# Finding the biaxial strain in the (110) plane that gives KNaNbSbO6 (F-43m) a chosen minimum direct gap

The question is at which biaxial strain in the (110) plane the minimum direct gap of KNaNbSbO6 (F-43m) reaches 2.275 eV, within 0.030 eV. Calculations with PBE in CP2K 2026.2 are used to answer it. Runs can be carried out at -1.5, 0, +1.5 and +3 %, and at no other setting.

A first run at 0 % gives 2.093 eV. The result lies below the target. A single run gives no direction, so the next run is at +3 %. This yields 1.612 eV. A linear estimate from the last two results points to about -1.1 %. The closest setting that can be used is -1.5 %. It yields 2.292 eV. This result is within the tolerance. No further run is needed.